Which of 13 crystals of four elements reaches a density of 5.08 g/cm³, within 0.20 g/cm³? Candidates are calculated one after another with PBEsol in VASP. The candidates, with their known mean atomic mass:

```
candidate    structure  mean atomic mass (u)
Pd3W3Si2Ge         P-6                   111
AlSbPN            P3m1                    48
LiAgCO3             Cc                    29
In4SbAsN2         Pmm2                    85
LuSc5Ta2O14         C2                    45
SrLaFe2O6          R32                    43
LaYTa2O8            Cm                    60
NaTlSb2S4         C2/m                    75
YAlB2N4            R3m                    24
VGaPb2O6          Pmm2                    63
YScInN3           Cmmm                    48
Al4Ga4SbN7          Cm                    38
LiSiNO          Pca2_1                    16
```

For crystals of four elements, earlier results link a higher mean atomic mass to a higher density in most cases. This trend guides which candidate comes next.

The search starts with Pd3W3Si2Ge: density is 12.79 g/cm³. The result is above target. Next is LiAgCO3, with a lower mean atomic mass of 29 u, giving 4.37 g/cm³. A straight-line estimate gives a mean atomic mass of about 36 u. Of the remaining candidates, Al4Ga4SbN7 at 38 u is nearest. Result: 5.02 g/cm³. The target is met within the tolerance, and this crystal ends the search.